Using PBEsol in the unnamed code, we calculate the electronic permittivity of 10 crystals of two elements one at a time until one comes to 4.36, within 0.20. The band gap of each candidate is known from earlier calculations and is listed below.

```
candidate,structure,band gap (eV)
MgSe,NiAs type,2.354
ThO2,rutile,4.105
CaF2,Pmc2_1,6.320
Y2O3,R-3c,4.415
CaF2,fluorite,7.248
BP,wurtzite,0.825
LaBr3,P6_3/m,3.140
MgTe,zinc blende,2.348
SiSe2,C222_1,1.804
ZrO2,Pca2_1,3.859
```

Among crystals of two elements, a larger band gap has mostly gone together with a lower electronic permittivity in earlier results, and we use this to choose. Our first choice is ZrO2. Its electronic permittivity is 5.52. That is too high, so next we take a crystal with a larger band gap: Y2O3, whose band gap is 4.415 eV. It gives 4.22. The search is therefore over: this crystal meets the requirement.